Screening crystals of three elements for a chosen value of the band gap

Which of 9 crystals of three elements has a band gap of 2.613 eV, to within 0.200 eV? We calculate the band gap with HSE06@PBE in GPAW 26.7.0, one candidate at a time. Before these calculations, the structures were relaxed using r2SCAN, which is not the method used for the values here. The candidates and their known mean atomic masses are as follows.

| candidate | structure | mean atomic mass (u) |
|---|---|---|
| RbBiF4 | R-3m | 62 |
| CaAs2O6 | P-31m | 32 |
| Mg7HgTe8 | Pm | 87 |
| KSn2Br5 | I4/mcm | 85 |
| Sn4Se5S3 | Cm | 80 |
| Ca2Cl2O | Cmmm | 33 |
| Mg2SeS | P4/mmm | 40 |
| AlInP2 | Cm | 51 |
| Ta2Nb4Se15 | Cm | 91 |

In earlier results for crystals of three elements, candidates with a higher mean atomic mass have mostly had a smaller band gap, which points the search in a useful direction.

1. The search begins with Ta2Nb4Se15, which gives 0.718 eV.
2. Too low. The next candidate, RbBiF4, has a lower mean atomic mass (62 u) and gives 6.137 eV.
3. Fitting a straight line to the last two results gives a mean atomic mass of about 81 u for the target. The best match left is Sn4Se5S3, with 80 u, and it gives 1.079 eV.

There is no match, then. According to both the search rule and the results in hand, the crystal we want ought to have a mean atomic mass somewhere between 62 u and 80 u. None of the untried candidates lies between those values. Of everything computed, Sn4Se5S3 came closest, at 1.079 eV.